# Finding a crystal with a chosen maximum zone-centre phonon frequency without LO shift among crystals of space group R3

Among 13 crystals of space group R3, we want one whose maximum zone-centre phonon frequency without LO shift comes to 355.35 cm⁻¹, within 10.00 cm⁻¹. The calculations use PBE in the unnamed plane-wave code, one candidate at a time.

Earlier calculations give us the mean nearest-neighbour distance of every candidate, listed here:

| candidate | mean nearest-neighbour distance (Å) |
|---|---|
| Ti2CdGeO6 | 1.967 |
| YGaIn2O6 | 2.084 |
| AlGa2InO6 | 1.949 |
| LuScAlBiO6 | 2.043 |
| AlFe2BiO6 | 1.981 |
| Mg2ZrSiO6 | 1.895 |
| Sc2AlGaO6 | 1.952 |
| Co3IrSi4 | 2.345 |
| NiSbO3 | 2.059 |
| Ni4Si3Ge | 2.384 |
| Zr2FeCuO6 | 2.041 |
| AlIn2N3 | 2.010 |
| Zr3Ge3N8 | 1.914 |

To choose well, we use what earlier results show for crystals of space group R3, namely that a larger mean nearest-neighbour distance mostly comes with a lower maximum zone-centre phonon frequency without LO shift.

1. The first candidate is LuScAlBiO6, which gives 641.90 cm⁻¹.
2. That is too high, so next we try a crystal with a larger mean nearest-neighbour distance: Ni4Si3Ge, whose mean nearest-neighbour distance is 2.384 Å. It gives 353.19 cm⁻¹.

This crystal matches the target of 355.35 cm⁻¹, so we are done after two runs.